Screening crystals that contain cadmium for a target Debye temperature

The question was which of 9 crystals that contain cadmium had a Debye temperature of 193.20 K, within 9.00 K. The Debye temperature was calculated for one candidate at a time with LDA in SIESTA. For all candidates, the mean atomic mass had already been established. It is listed below.

\begin{tabular}{lrr}
\hline
candidate & structure & mean atomic mass (u) \\
\hline
MgCd2F6 & P-3m1 & 40.3 \\
CdS & wurtzite & 72.2 \\
CdSe & wurtzite & 95.7 \\
Mg2ZnCdO4 & P4/mmm & 36.3 \\
CdHgSeS & I-4m2 & 106.0 \\
CdSnO3 & R32 & 55.8 \\
AlCd2AgTe4 & I-42m & 108.8 \\
CdTe & wurtzite & 120.0 \\
Cd4SO3 & Pm-3m & 66.2 \\
\hline
\end{tabular}

In selecting candidates, I relied on the trend found earlier for crystals that contain cadmium: those with a higher mean atomic mass mostly showed a lower Debye temperature.

For the first candidate, Cd4SO3, the calculation gave a Debye temperature of 361.84 K.

As the result lay above the target, CdSe was taken next for its higher mean atomic mass of 95.7 u, and it gave 178.17 K.

As the result lay below the target, CdS was taken next for its lower mean atomic mass of 72.2 u, and it gave 216.81 K.

The search ended without a match. Based on the results and the rule that guided the search, the wanted crystal should have had a mean atomic mass between 72.2 u and 95.7 u, but none of the untried candidates fell in that range. The closest result was that of CdSe, at 178.17 K.